This section seeks, among 9 crystals that contain nitrogen, one whose minimum optical phonon frequency is 219.1 cm⁻¹ within 7.0 cm⁻¹. Each candidate is calculated in turn with LDA in SIESTA 5.4.2.

Values of the bulk modulus, known from earlier calculations, are collected below for all candidates.

```json
[
  {"candidate": "Zr2BrN2Cl (R3m)", "bulk modulus (GPa)": 59.9},
  {"candidate": "MgSnN2 (P3m1)", "bulk modulus (GPa)": 121.4},
  {"candidate": "TiMoN2 (P-3m1)", "bulk modulus (GPa)": 359.2},
  {"candidate": "YAlN2 (R-3m)", "bulk modulus (GPa)": 205.1},
  {"candidate": "ScAlN2 (P4/mmm)", "bulk modulus (GPa)": 241.0},
  {"candidate": "NbN (WC type)", "bulk modulus (GPa)": 353.6},
  {"candidate": "CuTeCN (P6_3mc)", "bulk modulus (GPa)": 47.1},
  {"candidate": "Ti2IBrN2 (Pmm2)", "bulk modulus (GPa)": 62.4},
  {"candidate": "InBPN (R3m)", "bulk modulus (GPa)": 139.4}
]
```

Within crystals that contain nitrogen, earlier results show that the minimum optical phonon frequency is mostly higher where the bulk modulus is higher. This tendency guides the selection.

A first calculation for InBPN yields 142.6 cm⁻¹.

Next comes YAlN2, chosen for its higher bulk modulus of 205.1 GPa because the last result was too low, and it yields 175.4 cm⁻¹.

The result is too low, so the next candidate should have a higher bulk modulus: ScAlN2, at 241.0 GPa, which gives 223.2 cm⁻¹.

This crystal is therefore the one that was sought.